Which of 12 crystals that contain arsenic has a band gap of 1.516 eV, within 0.050 eV? We calculate the band gap one candidate at a time with HSE06 in VASP.

For each candidate, the formation energy has already been calculated, and these values are collected in the following table.

| candidate | structure | formation energy (eV/atom) |
|---|---|---|
| ScAlGa4In2As8 | Pm | -0.50 |
| GaIn3As4 | Pm-3m | -0.06 |
| Ba2TaAsO6 | Fm-3m | -2.54 |
| ZnSiSbAs | I2_12_12_1 | -0.13 |
| Ba2MgAs2 | Cmc2_1 | -1.22 |
| Be2SiGeAs4 | I-4 | -0.29 |
| Be2SiSnSb2As2 | P1 | -0.12 |
| LiAsSe2 | R3m | -0.50 |
| MgSnAsP | I2_12_12_1 | -0.39 |
| In6AsN5 | P31m | 0.05 |
| Al2SbAs | P3m1 | -0.41 |
| In2CdSiAs4 | I-42m | -0.29 |

Previous results for crystals that contain arsenic suggest that their band gap mostly falls as the formation energy rises, being smaller where the formation energy is higher. This relation guided which candidates were tried.

For the first candidate, In2CdSiAs4, the calculation gives 0.990 eV. This is too low, so a crystal with a lower formation energy comes next: LiAsSe2, whose formation energy is -0.50 eV/atom. It gives 1.035 eV. The value falls short of the target, so the next candidate has a lower formation energy. This is Ba2MgAs2, with -1.22 eV/atom, and it gives 1.505 eV. This is the crystal that was sought, and the search ends here.